The question is at which strain along [010] under uniaxial stress the uniaxial stress of Ta2WCN2 (Amm2) reaches −13.37 GPa, within 1.00 GPa. Calculations with PBE in VASP provide the answer. Only the settings -3, -1.5, +1.5 and +3 % can be examined, as the runs are restricted to these values.

At −1.5 %, the initial run yields −6.62 GPa. Because more stretching needs more tensile stress, a result that is too high points to the side of the range where −3 % lies, and the run at that setting gave −13.61 GPa.

This lies within the tolerance, and the search ended there. Interpolated between the runs, the setting for exactly −13.37 GPa lies at about −2.95 %.